### Which of the crystals that contain dysprosium has the wanted net spin moment per atom

This search goes through 15 crystals that contain dysprosium to find one whose net spin moment per atom is 1.25 μB, within 0.04 μB. Candidates are run one at a time with PBE in VASP.

The table below lists the mean nearest-neighbour distance of every candidate, as known from earlier calculations.

| candidate | mean nearest-neighbour distance (Å) |
|---|---|
| SrDyMgSbO6 (F-43m) | 2.20 |
| SrCaDySbO6 (F-43m) | 2.20 |
| DyPtBi (half-Heusler) | 2.94 |
| DyBi2ClO4 (P4/mmm) | 2.42 |
| LaDyRu6B4 (P6/mmm) | 2.33 |
| BaSrDyTaO6 (F-43m) | 2.23 |
| DyH3O3 (P6_3/m) | 1.18 |
| DyGa2 (P6/mmm) | 2.71 |
| DyBi (rock salt) | 3.20 |
| DyAl2 (cubic Laves) | 2.95 |
| DyFe2Ge2 (I4/mmm) | 2.50 |
| SrDyCdSbO6 (F-43m) | 2.20 |
| KDyS2 (R-3m) | 2.89 |
| DyY2ClO4 (P4/mmm) | 2.36 |
| DyLuPt2Bi2 (P-4m2) | 2.90 |

Among crystals that contain dysprosium, a larger mean nearest-neighbour distance has mostly gone with a larger net spin moment per atom in earlier results, and the search uses this to choose the next candidate. Our first calculation, for DyBi2ClO4, gives a net spin moment per atom of 0.63 μB. Too low, so we choose a larger mean nearest-neighbour distance. The next candidate is DyPtBi (2.94 Å), which gives 1.61 μB. From a straight line through the last two points, the target should lie near a mean nearest-neighbour distance of 2.75 Å. Among the remaining candidates, DyGa2 (2.71 Å) is closest, and it yields 1.59 μB. The result is above the target. We move to a crystal with a smaller mean nearest-neighbour distance, DyFe2Ge2 at 2.50 Å, and obtain 1.25 μB. Its result is within the tolerance, so the search stops here with this crystal as the answer.